Screening crystals of space group P-4m2 by band gap

Which of 13 crystals of space group P-4m2 has a band gap of 2.728 eV, within 0.100 eV? We calculate the band gap with PBE in GPAW, one candidate after another. Before these calculations, the crystal structures are relaxed with PBEsol. We start from the known mean atomic mass of the candidates, listed below.

| candidate | mean atomic mass (u) |
|---|---|
| ZrSnTe4 | 120 |
| MgMn3S4 | 40 |
| In2SbAs | 107 |
| VFeN2 | 34 |
| MgMn3Te4 | 87 |
| Hf2AgSb3 | 138 |
| ZrHf2SnO8 | 58 |
| TaSiC2 | 58 |
| ScNbO4 | 34 |
| MgMn3Se4 | 63 |
| Mg2SeS | 40 |
| Ga3InTl2P6 | 77 |
| SiC3 | 16 |

Earlier results for crystals of space group P-4m2 show that those with a higher mean atomic mass mostly have a smaller band gap. This guides the choice of candidates.

1. We calculate Mg2SeS first and obtain 2.864 eV.
2. We continue with ZrHf2SnO8, whose mean atomic mass is higher at 58 u, because the last result is too high. This yields 2.711 eV.

The value lies within the tolerance, so this is the crystal in question and no further candidates need checking.